For Li3TaSe3S (R3m), the share of Li replaced by Na is sought at which the electronic permittivity equals 2.46 to within 0.04. The calculations employ SG4 and were run in VASP. All calculations start from structures that had previously been relaxed with r2SCAN. It should be noted that results can be obtained only at 0, 33.3, 66.7 and 100 %.

The initial run was made at 0 % and produced 3.27. The first run used the setting at one end of the range, and its value came out too high. That leaves only the settings on one side, so 66.7 % is tried next. It gives 2.67.

A straight line through the last two runs reaches the target at about 90 %. The nearest available setting is 100 %, which gave 2.44. This value agrees with the target of 2.46 within the tolerance, and the search ends here.